The task is to find the pressure at which the lattice parameter a of CuPd (CsCl type) reaches 2.912 Å, within 0.004 Å. Each run is an r2SCAN calculation in VASP. Calculations can be performed at 0, 4, 8, 12 and 16 GPa only.

At 0 GPa, the first run yields 2.984 Å. 8 GPa is chosen next because the value is too high and pressure usually shortens the lattice parameters. The calculation returns 2.943 Å.

The last step was in the right direction but short of the target. The run at 16 GPa yields 2.910 Å. The result matches the target 2.912 Å within the tolerance, so no further runs are needed.